The task is to find, among 11 crystals that contain phosphorus, a crystal with a formation energy of -0.54 eV/atom, to within 0.09 eV/atom, calculating one candidate at a time with PBE+U in VASP 6.6.1.

For every candidate the mean atomic mass is already known, and here it is:

| candidate | mean atomic mass (u) |
|---|---|
| Ba2CoP2O8 (C2/m) | 40 |
| GaNi2PO6 (Cmcm) | 31 |
| EuOs4P12 (Im-3) | 76 |
| MnCoP2O8 (P2_1/m) | 25 |
| K3GdP2O8 (P2_1/m) | 33 |
| EuNi5AsP2 (Cmcm) | 65 |
| VMnP2O8 (P2_1/m) | 25 |
| Eu2ZnSiP (Cmc2_1) | 86 |
| VCoP2O8 (P2_1/m) | 25 |
| Ni2P3O10 (P2_1/m) | 25 |
| NiHgP2O7 (C2/c) | 39 |

Earlier results for crystals that contain phosphorus show that a higher mean atomic mass mostly goes with a higher formation energy, and we use that to pick the next candidate. The first candidate is K3GdP2O8, with a formation energy of -2.98 eV/atom. Since that is too low, EuOs4P12, with a higher mean atomic mass of 76 u, is next. Result: -0.56 eV/atom. That matches the target of -0.54 eV/atom, so this is the crystal the search was after.